### Tuning the surface energy of ScN (rock salt) by thickness of a film with (110) faces

This study addressed the thickness of a film with (110) faces required for a surface energy of 2.499 J/m² in ScN (rock salt), within 0.009 J/m². The surface energy was calculated with PBE using CP2K. Only the settings 6.4, 9.6, 12.8 and 16 Å were available for the calculations.

The first run, at 16 Å, gave 2.671 J/m². An extreme setting was used first, and its result was too high. This left settings on one side only. Of these, 9.6 Å was calculated next, with a result of 2.617 J/m². Since the last change was in the correct direction but too small, we continued to 6.4 Å and obtained 2.493 J/m². The result was accordingly accepted as matching the target of 2.499 J/m², and the search was stopped.